# A target volume per atom among crystals that contain oxygen

Calculations with SevenNet-0 in SevenNet 0.13.0 are used to find which of 13 crystals that contain oxygen reaches a volume per atom of 7.67 Å³, within 0.30 Å³. We go through the candidates one by one.

The table below gives the mean atomic mass of each candidate, which is known in advance.

```json
[
  {"candidate": "Ba2LiScO4", "structure": "P4/mmm", "mean atomic mass (u)": 48.82},
  {"candidate": "Ca8BiSb3O2", "structure": "Amm2", "mean atomic mass (u)": 66.21},
  {"candidate": "Sr2ZrHfO6", "structure": "Pmm2", "mean atomic mass (u)": 54.09},
  {"candidate": "Lu2NbVO8", "structure": "I-4", "mean atomic mass (u)": 51.81},
  {"candidate": "CO2", "structure": "Pna2_1", "mean atomic mass (u)": 14.67},
  {"candidate": "MgTi2ZnO6", "structure": "R3", "mean atomic mass (u)": 28.14},
  {"candidate": "KYHf2O6", "structure": "Amm2", "mean atomic mass (u)": 58.10},
  {"candidate": "SrSn2PbO6", "structure": "P4mm", "mean atomic mass (u)": 62.82},
  {"candidate": "PbTeO3", "structure": "P2_1/m", "mean atomic mass (u)": 76.56},
  {"candidate": "NdRuO3", "structure": "cubic perovskite", "mean atomic mass (u)": 58.66},
  {"candidate": "AlFeBi2O6", "structure": "R3", "mean atomic mass (u)": 59.68},
  {"candidate": "Sr4Zr3HfO12", "structure": "P4/m", "mean atomic mass (u)": 49.73},
  {"candidate": "Mg2ZnNiO4", "structure": "Pm", "mean atomic mass (u)": 29.58}
]
```

We can make use of earlier results for crystals that contain oxygen. In those, the mean atomic mass and the volume per atom mostly rise together, so a higher mean atomic mass points to a larger volume per atom.

Our first calculation is for Sr2ZrHfO6. The volume per atom is 14.56 Å³.

That is too high, so next we pick a crystal with a lower mean atomic mass: MgTi2ZnO6, at 28.14 u. It gives 10.62 Å³.

Too high. To bring the value down, we move to a lower mean atomic mass. The next candidate is CO2 with 14.67 u, and it gives 7.69 Å³.

CO2 meets the target with 7.69 Å³. The search ends after three runs.